Finding the strain along [001] under uniaxial stress that gives Mg2SiSnN4 (I-4) a target minimum direct gap

The minimum direct gap of Mg2SiSnN4 (I-4) should come to 2.410 eV, within 0.005 eV. Runs with PBEsol in Quantum ESPRESSO 7.5 search for the strain along [001] under uniaxial stress that gives it. Runs are possible only at -2, -1, 0, +1 and +2 %.

The search starts at 0 %, which gives 2.439 eV. That is too high, and one run does not show which way to go, so a second run follows at -2 %: 2.488 eV.

The linear estimate from the last two runs is about +1.2 %, so the next run is at +1 %, the nearest setting: 2.413 eV. With this result inside the tolerance, the search is complete.

Below are all runs from this page, in the order they were made.

```
strain (%)  minimum direct gap (eV)
0                             2.439
-2                            2.488
1                             2.413
```